Find, among 11 crystals of space group C2/m that contain nitrogen, one with a Young's modulus of 352.5 GPa within 4.0 GPa. Each candidate is calculated in turn with PBEsol in VASP 6.6.1. Below, formation energy for each candidate, taken from earlier calculations.

```
candidate   formation energy (eV/atom)
Y2ScGaN4                         -1.39
YSc3In2N6                        -1.24
YSc2InN4                         -1.43
Sc2AlInN4                        -1.25
Sc2Ga2InN5                       -0.82
Sc4InN5                          -1.62
AlIn4N5                          -0.08
ScGa2In3N6                       -0.29
Sc5InN6                          -1.70
Sc2Al2InN5                       -1.24
MgCd2C3N6                        -0.20
```

Earlier results for crystals of space group C2/m that contain nitrogen show that a higher formation energy mostly goes with a lower Young's modulus. This guides the choice. Candidate 1 is ScGa2In3N6, which gives 265.4 GPa. Since the value is too low, Sc2Ga2InN5 follows, its formation energy being lower at -0.82 eV/atom. It yields 287.1 GPa. Too low, so the next pick has a lower formation energy: Sc2AlInN4, -1.25 eV/atom, giving 320.8 GPa. Linear estimate from the last two results: a formation energy of about -1.65 eV/atom. The closest remaining candidate is Sc4InN5, at -1.62 eV/atom. It gives 343.4 GPa. The result is below the target, so we move to a lower formation energy and take Sc5InN6, at -1.70 eV/atom. Result: 351.8 GPa. This is the crystal sought, found after five runs.